Locating a required minimum direct gap among crystals of space group Imm2

Among 9 crystals of space group Imm2, a crystal with a minimum direct gap of 0.96 eV, within 0.06 eV, is sought. Candidates are calculated one after another with r2SCAN, using VASP 6.6.1. The following table gives, for each candidate, the formation energy taken from earlier calculations.

| candidate | formation energy (eV/atom) |
|---|---|
| GaB2As3 | −0.0981 |
| Ga3AsP2 | −0.4959 |
| AlGaTeS2 | −0.8729 |
| Al2GaAs3 | −0.5708 |
| HfTiGeO6 | −2.6379 |
| Al3SbAsP | −0.4913 |
| GaB2P3 | −0.3457 |
| GaB2Sb3 | 0.2356 |
| ZnSiO3 | −2.3222 |

In earlier results for crystals of space group Imm2, the formation energies and minimum direct gaps mostly move in opposite directions: a higher formation energy goes with a smaller minimum direct gap. The search draws on this.

The first candidate is ZnSiO3, with a calculated minimum direct gap of 3.25 eV. This is above the target, so a crystal with a higher formation energy is taken next. The choice is GaB2Sb3, whose formation energy is 0.2356 eV/atom, and it gives 0.71 eV. On a linear estimate from the last two results, the target corresponds to a formation energy of about −0.0162 eV/atom. The nearest remaining candidate is GaB2As3, with −0.0981 eV/atom. It gives 1.13 eV. The search was closed after three runs. The range in which the sought formation energy should lie, −0.0981 eV/atom to 0.2356 eV/atom, was inferred from the accumulated results and the guiding rule. No untried candidate falls within it. The closest result was 1.13 eV, obtained for GaB2As3.